## Tuning the in-plane stress of PbTiO3 (P4mm) by biaxial strain in the (110) plane

We search for the biaxial strain in the (110) plane that brings the in-plane stress of PbTiO3 (P4mm) to -2.398 GPa ± 0.300 GPa, using PET-MAD-S 1.6 in UPET. Runs are restricted to -1.6, -0.8, +0.8 and +1.6 %, with no intermediate settings possible.

Starting from -0.8 % gives -1.484 GPa.

The current value is too high. It is known that more stretching needs more tensile stress. Accordingly, -1.6 % comes next and yields -3.071 GPa.

No setting meets the target. Adjacent settings -1.6 % and -0.8 % give results on either side of -2.398 GPa, neither within the tolerance. With -3.071 GPa, -1.6 % is the closer of the two. A linear estimate between them places the target at about -1.26 %.